Out of 11 crystals of space group I4/mmm that contain oxygen, the aim was to find one with a mean nearest-neighbour distance of 2.14 Å, allowing 0.01 Å. Candidates were calculated one after another with CHGNet 0.3.0 in the chgnet package. The table below listed the candidates with their mean atomic mass, which was known before the search began.

\begin{tabular}{lr}
\hline
candidate & mean atomic mass (u) \\
\hline
K2La2Hf3O10 & 62 \\
Ca2GeO4 & 31 \\
Ce2ZrO6 & 52 \\
Sr2RuO4 & 49 \\
Nd2FeO4 & 58 \\
Sr3Hf2O7 & 61 \\
V2O5 & 26 \\
La2PdO4 & 64 \\
Sr3Ru2O7 & 48 \\
Ba2GeO4 & 59 \\
BaO2 & 56 \\
\hline
\end{tabular}

Among crystals of space group I4/mmm that contain oxygen, earlier results showed that the mean nearest-neighbour distance was mostly larger where the mean atomic mass was higher. The search followed this trend. We began with Ca2GeO4 and obtained 2.01 Å. The last value fell short of the target, so Sr3Ru2O7, with its higher mean atomic mass of 48 u, was calculated next, giving 2.14 Å. The result was within the tolerance of the target, which identified this crystal as the one sought.